At what biaxial strain in the (0001) plane does NbWSiC (R3m) have a volume per atom of 13.794 Å³, within 0.020 Å³? Calculations with r2SCAN in VASP answer this. The data cover the settings 0, +1.2, +2.4 and +3.6 % and no others.

Starting at +3.6 % yields 13.989 Å³. It is known that stretching a crystal usually gives it more volume. With the current value too high, the next run uses +2.4 % and yields 13.864 Å³. On a straight line through the previous two results the target falls at about +1.7 %. Running at +1.2 %, the nearest setting, gives 13.741 Å³. The target of 13.794 Å³ lies between the results for the neighbouring settings +1.2 % and +2.4 %, but neither result is within the tolerance. The closest is +1.2 %, with 13.741 Å³. A straight line between the two results reaches the target at about +1.7 %.